## Searching crystals of space group R3m that contain platinum for a given maximum zone-centre phonon frequency without LO shift

The task is to find, among 9 crystals of space group R3m that contain platinum, one whose maximum zone-centre phonon frequency without LO shift is 234 cm⁻¹ within 7 cm⁻¹. The maximum zone-centre phonon frequency without LO shift comes from SevenNet-l3i5 calculations in SevenNet, run for one candidate at a time. The bulk modulus of each candidate is already known from earlier calculations:

```
candidate   bulk modulus (GPa)
Cu2PtRh                    195
CoNiPt2Si8                 156
Cu2AgPt                    177
NiPtRu2Si8                 157
Al2Cu2Pt                   149
Pt2Ru2SiGe                 197
Cu2PtIr                    222
CoCu2Pt                    178
Co2NiPtSi8                 157
```

In earlier results for crystals of space group R3m that contain platinum, the bulk modulus and the maximum zone-centre phonon frequency without LO shift mostly move in opposite directions. A higher bulk modulus therefore points to a lower maximum zone-centre phonon frequency without LO shift, and that guides the choice.

The first candidate is Cu2PtRh, with a maximum zone-centre phonon frequency without LO shift of 242 cm⁻¹. The last result lies above the target. Going to a higher bulk modulus, the choice is Pt2Ru2SiGe with 197 GPa, giving 388 cm⁻¹. The result for Pt2Ru2SiGe moved away from the target, against the rule of thumb, so the bulk modulus is not all that matters here. The search goes on. To bring the value down, the next candidate has a higher bulk modulus: Cu2PtIr (222 GPa). The result is 237 cm⁻¹. That matches the target within the tolerance, so the search stops with this crystal.